### Among crystals that contain cobalt, a crystal with the wanted Debye temperature

We want to find which of 9 crystals that contain cobalt has a Debye temperature of 628.25 K, within 8.00 K. We calculate the Debye temperature for one candidate at a time with rigid-ion Morse in LAMMPS.

The following table shows the volume per atom of the candidates, which earlier calculations provide.

| candidate | structure | volume per atom (Å³) |
|---|---|---|
| Mg3Co5O8 | P3m1 | 12.0 |
| Co2Ni3O5 | R-3m | 9.3 |
| MgCo5O6 | Cm | 12.0 |
| ZnCr4CoO8 | F-43m | 10.5 |
| ZrTiCo2O6 | R3 | 11.3 |
| CoO | rock salt | 9.5 |
| Ca3TiCoO6 | R-3c | 12.2 |
| Ca6Ti2CoNiO12 | R32 | 12.2 |
| Zn5CoO6 | P3m1 | 11.7 |

Earlier results show a trend for crystals that contain cobalt. When their volume per atom is larger, their Debye temperature is mostly lower, so I let this guide the choice.

We begin the search with Zn5CoO6. Its Debye temperature comes out as 381.43 K. The value falls short of the target. We therefore try Co2Ni3O5, which has a smaller volume per atom of 9.3 Å³, and obtain 628.62 K. The search stops here, after two runs, because this crystal meets the target closely enough.